This section describes a search among 9 films that contain tin for a surface energy of 1.135 J/m², with a tolerance of 0.020 J/m². Calculations are performed with SevenNet-l3i5 in SevenNet, one candidate at a time. Earlier calculations provide the mean nearest-neighbour distance for each candidate. These values are collected below.

| candidate | crystal structure | film | mean nearest-neighbour distance (Å) |
|---|---|---|---|
| TiSnPb2O6(100) | I4/m | 8.5 Å | 2.06 |
| SiSn2C(11-20) | P3m1 | 7.8 Å | 2.30 |
| SnSe(110) | rock salt | 10.5 Å | 2.90 |
| ZnSnO3(001) | C2/m | 22.6 Å | 2.00 |
| SnO2(0001) | P3_221 | 10.6 Å | 1.96 |
| SnSiO4(010) | Cmmm | 12.9 Å | 1.86 |
| SnS2(110) | Fd-3m | 7.9 Å | 2.54 |
| SnPb2S3(110) | I4/mmm | 6.0 Å | 2.65 |
| Ba2SnPbO6(100) | I4/m | 11.8 Å | 2.20 |

Earlier results for films that contain tin show that those with a larger mean nearest-neighbour distance mostly have a lower surface energy. This is used to guide the choice of candidates.

For SnPb2S3(110), the first candidate, the calculated surface energy is 0.068 J/m². This result is below the target, so a crystal with a smaller mean nearest-neighbour distance is taken next: SnSiO4(010), whose mean nearest-neighbour distance is 1.86 Å. It gives 1.131 J/m². This is within the tolerance around the target of 1.135 J/m², so this crystal is the one sought. The search is ended after two runs.